Which of these 10 crystals that contain zirconium comes to a formation energy of -1.060 eV/atom within 0.060 eV/atom? Candidates are taken one at a time, with PET-MAD-S 1.6 calculations in UPET 0.3.1.

For each candidate, the volume per atom from previous calculations is listed below.

| candidate | structure | volume per atom (Å³) |
|---|---|---|
| ZrAl3 | I4/mmm | 17.297 |
| Zr2HfW3N6 | P3 | 11.679 |
| ZrCdN2 | P3m1 | 13.864 |
| Zr2Cu | I4/mmm | 19.317 |
| Zr2MoN | P6_3/mmc | 16.067 |
| ZrHf3Si4C8 | Cm | 12.696 |
| Zr2HfCN2 | Cmcm | 12.302 |
| ZrNbGe4 | F222 | 17.109 |
| ZrHf5AlGaN2 | Cm | 16.609 |
| ZrHf2NbN4 | Cmmm | 11.559 |

The choice is steered by earlier results for crystals that contain zirconium, in which volume per atom and formation energy mostly rise together, a larger volume per atom going with a higher formation energy.

We begin with Zr2Cu. Its formation energy is calculated as -0.134 eV/atom. Above target, hence a candidate with a smaller volume per atom: ZrCdN2, with 13.864 Å³, giving -0.948 eV/atom. On a straight line through the last two results, the target would lie at a volume per atom of roughly 13.114 Å³. Among the remaining candidates ZrHf3Si4C8 comes closest, with 12.696 Å³. It gives -0.217 eV/atom. ZrHf3Si4C8 does not follow the rule of thumb: its result is further from the target. Volume per atom alone is not enough to guide the choice, and we go on. As the result is above the target, the next candidate should have a smaller volume per atom. Zr2HfW3N6, at 11.679 Å³, comes out at -1.076 eV/atom. That matches the target of -1.060 eV/atom. Search closed after four runs.